# Finding a crystal with a chosen electronic permittivity among crystals of two elements

The search covers 9 crystals of two elements. Its aim is an electronic permittivity of 3.62, within 0.20. Each step is one calculation with r2SCAN+D3(BJ) in the unnamed code.

Earlier calculations provide the band gap for all candidates. The table gives them.

```
candidate  structure  band gap (eV)
GaP         wurtzite          1.767
AuBr        I4_1/amd          2.139
BP          wurtzite          1.134
SrO        NiAs type          3.544
MgF2          rutile          8.143
ZnS           P6_3mc          2.813
GeO2          rutile          2.602
TeO3            R-3c          2.034
GaN         wurtzite          2.412
```

The choice of candidate follows a rule for crystals of two elements. In earlier results, a larger band gap mostly came with a lower electronic permittivity.

Candidate one is BP. The calculated value is 8.67. The target is lower. Hence SrO is tried, whose band gap is larger at 3.544 eV. Its value is 3.63. The crystal matches the target within the tolerance. No further candidates are needed.